## Screening crystals that contain indium by bulk modulus

Among 11 crystals that contain indium, we want one with a bulk modulus of 103.26 GPa, give or take 4.00 GPa. The calculations use SevenNet-0 in SevenNet and treat one candidate per run.

We start from the formation energy of the candidates, taken from earlier calculations and collected in the table below.

```
candidate,structure,formation energy (eV/atom)
In2Ni3Pd,I4mm,-0.121
GaIn4As5,Imm2,-0.246
MgIn2O4,spinel,-1.907
In2Cd3SnO8,Cm,-1.331
Sc5In2N7,C2/m,-1.324
GaIn2As2P,P3m1,-0.260
InCu2BTe4,I-4,-0.074
Mg3Sc2Al3InO12,Cm,-2.893
AlGa2InO6,Cm,-2.073
AlGaIn3P5,C222_1,-0.328
In2Ag2SeS3,C2,-0.435
```

Earlier results for crystals that contain indium show that those with a higher formation energy mostly have a lower bulk modulus. This guides which candidate to try next.

Our first calculation, for GaIn4As5, gives a bulk modulus of 43.39 GPa.

The target lies above this result, so the search continues with In2Cd3SnO8, which has a lower formation energy of -1.331 eV/atom. It yields 101.99 GPa.

This is the crystal the search was looking for.